## Screening films with (10-10) faces by ionisation energy

Which of 12 films with (10-10) faces has an ionisation energy of 5.1 eV, within 0.1 eV? Ionisation energy is calculated one candidate at a time with PBEsol in the unnamed code. Earlier calculations give the band gap of each candidate:

```
candidate          crystal structure                   film  band gap (eV)
CsCaBr3(10-10)              P6_3/mmc                 13.4 Å            4.2
Zn2CdSe3(10-10)               P6_3mc                 10.6 Å            1.3
Al3GaB2N6(10-10)                   –  9 Å, B at the surface            3.2
MgO(10-10)                  P6_3/mmc                 12.1 Å            3.1
MgZnO2(10-10)                   R-3m                  3.5 Å            1.5
BaCl2(10-10)                   P-62m                 20.7 Å            4.5
Mg3Zn2CdO6(10-10)               P31m                 10.0 Å            1.8
CdTe(10-10)                   P3_121                  9.1 Å            0.6
AlGaInAs3(10-10)              P6_3mc                 10.6 Å            0.8
K2Ge2Pb2O7(10-10)                P-3                 15.0 Å            2.5
Ga2InP3(10-10)                P6_3mc                 10.2 Å            1.0
In6SbAs3P2(10-10)               P31m                 19.3 Å            0.5
```

The choice is guided by earlier results for films with (10-10) faces: where the band gap is larger, the ionisation energy is mostly higher.

Start with Zn2CdSe3(10-10). Its ionisation energy is 5.6 eV.

To bring the result down, CdTe(10-10) was tried, having a smaller band gap of 0.6 eV. It gives 5.0 eV.

This is the crystal sought, found after two runs.